The aim of this search is an ionisation energy of 9.47 eV within 0.20 eV among 14 films that contain fluorine. The ionisation energy of each candidate was calculated individually with HSE06 in VASP. All calculations used structures that had previously been relaxed with PBEsol. From earlier calculations, I have the following values of band gap for the candidates.

| candidate | crystal structure | film | band gap (eV) |
|---|---|---|---|
| KLuF4(11-20) | R-3m | 3.9 Å | 8.366 |
| BaZnAsF(100) | P4/nmm | 8.4 Å | 1.781 |
| Ca2SF2(11-20) | – | 10 Å, Ca at the surface | 3.960 |
| NaAsHF5(001) | – | 8 Å, H at the surface | 7.517 |
| Sc3C2F(11-20) | P-3m1 | 6.6 Å | 1.444 |
| CsSO2F(010) | Pnma | 12.6 Å | 5.859 |
| Sr2Cl3F(010) | – | 13 Å, F at the surface | 6.314 |
| NaAsBrF5(001) | – | 8 Å, Br at the surface | 4.499 |
| K3Ca3Se2C3O7F3(11-20) | – | 8 Å, Se at the surface | 3.735 |
| Ge3F(111) | – | 10 Å, H-capped, F at the surface | 0.931 |
| CdPbF4(001) | – | 8 Å, Cd at the surface | 5.210 |
| SrZnAsF(100) | – | 8 Å, As at the surface | 1.755 |
| Sr3H2F4(111) | – | 10 Å, H at the surface | 5.393 |
| SiGe2F(001) | – | 10 Å, H-capped, F at the surface | 1.399 |

For films that contain fluorine, earlier calculations show that the ionisation energy mostly rises with the band gap: a larger band gap usually comes with a higher ionisation energy. This guided my choice. The first candidate is Sc3C2F(11-20), whose ionisation energy comes out as 3.56 eV. To raise the result, I turned to KLuF4(11-20), which has a larger band gap of 8.366 eV. Its result is 9.60 eV. With this result, the crystal meets the target value 9.47 eV, and no further candidates were needed.